Which of the crystals that contain tungsten has the band gap we want

Here's the question. We have 12 crystals that contain tungsten. Which one has a band gap of 1.413 eV, within 0.200 eV? We calculate the band gap with HSEsol in VASP, one candidate at a time. One thing to know: the crystal structures came from an earlier relaxation with PBE.

We don't have to calculate the mean atomic mass. It's already known for every candidate:

| candidate | structure | mean atomic mass (u) |
|---|---|---|
| W2MoSi3Ge3 | C2 | 85 |
| WSnO5 | Pmn2_1 | 55 |
| WO2 | rutile | 72 |
| WS3 | ReO3 type | 70 |
| NaLiHfWO6 | R3 | 49 |
| HfWO4 | P4/mmm | 71 |
| WMoO4 | Pc | 57 |
| WMoTeO9 | P3m1 | 46 |
| Na2HfWO6 | R-3 | 50 |
| Li2WSnO6 | R3 | 41 |
| Zn3WS6 | Fm-3m | 57 |
| WO3 | ReO3 type | 58 |

Earlier results on crystals that contain tungsten tell us something. Mean atomic masses and band gaps mostly move in opposite directions there. A higher mean atomic mass points to a smaller band gap. That guides the search.

First candidate: WO2. Result: 0.000 eV. That's below the target. We go for a lower mean atomic mass: WO3, with 58 u. Result: 1.356 eV. So this is the crystal we were looking for.